Of 9 crystals that contain gallium, one is sought whose longitudinal speed of sound comes to 8.1 km/s, within 0.2 km/s. Each candidate is calculated in turn with MACE-MPA-0 in MACE. The volume per atom of each candidate is known from earlier calculations and is listed below.

```
candidate    structure  volume per atom (Å³)
ScAl2GaN4           Pm                 11.83
GaIn2N3             Cm                 14.55
Al3Ga2As3P2         Cm                 22.33
AlGa5N6           P31m                 11.52
Y2GaTlO6            R3                 13.57
GaTlCu2S4        I-42m                 20.95
GaSn11              Cm                 27.66
Mg6Al3GaO12         Cm                 11.10
Al5GaN6           P31m                 10.85
```

The search is guided by a trend seen in earlier results for crystals that contain gallium: where the volume per atom is larger, the longitudinal speed of sound is mostly lower.

First comes AlGa5N6. Its longitudinal speed of sound is 7.3 km/s. The value is too low. With a smaller volume per atom of 10.85 Å³, Al5GaN6 is next and gives 9.4 km/s. To lower the result, a crystal with a larger volume per atom is taken: Mg6Al3GaO12 (11.10 Å³). Its result is 8.0 km/s. Its result meets the target of 8.1 km/s within the tolerance, and the search among the crystals ends.